### Finding the share of As replaced by N that gives AlAs (zinc blende) a chosen maximum zone-centre vibration frequency

The question here is at which share of As replaced by N the maximum zone-centre vibration frequency of AlAs (zinc blende) reaches 524 cm⁻¹, within 5 cm⁻¹. We answer it with PBEsol calculations in VASP. Keep in mind that runs are possible only at 0, 25, 50, 75 and 100 %, and at no other setting.

The first run is at 25 %, and it gives 494 cm⁻¹. The result is too low, and we need a second point to know which way to move. At 50 % we get 525 cm⁻¹. That falls within the tolerance, so we are done.